At what pressure does the minimum direct gap of ZrGeO4 (Cmmm) come to 1.369 eV? A result within 0.005 eV is accepted, and each run is made with PBEsol in VASP 6.6.1. The settings at which a calculation may be performed are restricted to 0, 1.5, 3, 4.5 and 6 GPa.

A first run is made at 0 GPa, and a value of 1.345 eV is obtained. At the first setting, which lies at one end of those available, the value is too low. It follows that the next candidate is 3 GPa. This run gives 1.397 eV. If the last two points are joined by a straight line, the target is met at roughly 1.4 GPa. At 1.5 GPa, the nearest setting that can be used, the result is 1.371 eV. The result agrees with the target within the tolerance, so the search is stopped after three runs.